Which of 8 films with (11-20) faces that contain silver has a work function of 4.645 eV, within 0.060 eV? To find out, the work function is calculated with LDA in VASP 6.6.1, one candidate at a time. From earlier calculations, the mean nearest-neighbour distance of each candidate is already known:

\begin{tabular}{lrrr}
\hline
candidate & crystal structure & film & mean nearest-neighbour distance (Å) \\
\hline
CoAg(11-20) & WC type & 5.3 Å & 2.37 \\
InAg2(11-20) & R3m & 7.6 Å & 2.75 \\
SrAgAs(11-20) & P6\_3/mmc & 6.7 Å & 2.71 \\
Li3Ag2(11-20) & – & 8 Å, Ag at the surface & 2.55 \\
AgAuSeS(11-20) & R3m & 6.0 Å & 2.35 \\
Ag2F(11-20) & CdI2 type & 5.8 Å & 2.37 \\
SrCuAgSi(11-20) & R3m & 6.3 Å & 2.52 \\
MgAg(11-20) & R-3m & 8.9 Å & 2.76 \\
\hline
\end{tabular}

Within films with (11-20) faces that contain silver, earlier results link a larger mean nearest-neighbour distance to a smaller work function in most cases. That link steers the choice. The first candidate is AgAuSeS(11-20), with a work function of 5.538 eV. Since the result is too high, the search turns to Li3Ag2(11-20), whose mean nearest-neighbour distance is larger at 2.55 Å. Its result is 4.332 eV. The last two results, taken along a straight line, suggest a mean nearest-neighbour distance of about 2.50 Å. Among the remaining candidates, SrCuAgSi(11-20) with 2.52 Å lies closest. Its result is 2.795 eV. The value for SrCuAgSi(11-20) moves the wrong way, showing that more than mean nearest-neighbour distance matters. The search carries on. Since the result is too low, the search turns to CoAg(11-20), whose mean nearest-neighbour distance is smaller at 2.37 Å. Its result is 4.672 eV. This is the crystal the search was looking for, found after four runs.